### Which biaxial strain in the (001) plane gives AlInP2 (P-4m2) the electronic permittivity I want

To find the biaxial strain in the (001) plane at which the electronic permittivity of AlInP2 (P-4m2) comes to 9.420, give or take 0.006, I did a series of PBE runs in VASP. Runs are possible at -1, -0.5, 0, +0.5 and +1 % and at no other settings.

Starting at 0 %, I get 9.447. The result is too high. I made a second run at -1 % to find the direction, and it gives 9.401. From a linear estimate over the last two runs, the target should be near -0.59 %. The nearest setting I can use is -0.5 %: 9.421. The target of 9.420 is met within the tolerance, and the search stops.

Below is the full list of runs, in the same order as I carried them out.

```
strain (%)  electronic relative permittivity
0                                      9.447
-1                                     9.401
-0.5                                   9.421
```